The aim is to find the thickness of a film with (001) faces at which the band gap of Li4PH (I4_1/a) reaches 1.449 eV, within 0.010 eV. This is determined by a series of PBEsol calculations in CP2K. The geometries were taken from an earlier relaxation with r2SCAN. Within this study, a crystal can be evaluated at 6, 9, 12.1 and 15.1 Å only.

The first run, at 12.1 Å, gives 1.307 eV.

The value is too low. Since one run alone does not indicate the direction, a further calculation is performed at 6 Å. It yields 1.540 eV.

Between 6 Å and 12.1 Å the target must be crossed. The next calculation is accordingly placed at 9 Å and gives 1.453 eV.

The target of 1.449 eV is thereby met within the tolerance, and the search stops here.